## Solving for biaxial strain in the (010) plane at a prescribed density of Ti4AlSi3 (Pm)

Question: at which biaxial strain in the (010) plane does the density of Ti4AlSi3 (Pm) reach 4.23 g/cm³, within 0.01 g/cm³? Answered by calculations with MACE-MPA-0 in MACE 0.3.16. Given: calculations can be carried out at -2.4, -1.6, -0.8 and 0 % and at no intermediate or further setting.

At -2.4 %, the first run gives 4.26 g/cm³. Result so far: too high. Known relation: stretching a crystal usually lowers its density. Next setting accordingly: -0.8 %. Value: 4.19 g/cm³. A straight line through the last two runs reaches the target at about -1.71 %. The nearest available setting is -1.6 %, which gives 4.22 g/cm³. The result lies within the tolerance around the target 4.23 g/cm³. The search stops after three runs.